**Setting the static permittivity of ZrO2 (P4_2/nmc) by means of strain along [110] under uniaxial stress**

This section looks for the strain along [110] under uniaxial stress that gives ZrO2 (P4_2/nmc) a static permittivity of 60, within 2. All runs use PBEsol in VASP. Calculations are available only at -2, -1, 0, +1 and +2 %.

A first calculation at 0 % yields 50. The value so far is below the target. The direction of change is not yet known. A second run at +1 % gives 56. The last two runs define a straight line. It meets the target at about +1.7 %. The next run is at +2 %, the nearest available setting, and gives 65. +1 % and +2 % are neighbouring settings. The target of 60 lies between their results. Neither result is within the tolerance. The closer one is +1 %, with 56. A straight line between the two results reaches the target at about +1.4 %.